For TiO2 (Pnma), the minimum direct gap depends on thickness of a film with (010) faces. The aim is a value of 2.908 eV, within 0.030 eV. The calculations are done with PBE in GPAW with local orbitals. The settings at which a calculation may be performed are restricted to 3.8, 5.7, 7.5 and 9.4 Å.

The first run is at 7.5 Å. It gives 3.160 eV. The value is too high. With one run, the direction is open. A second run at 3.8 Å yields 3.488 eV. The value moved away from the target. The direction must change. A run at 9.4 Å gives 2.928 eV. The target is 2.908 eV, and this is within the tolerance. We stop here.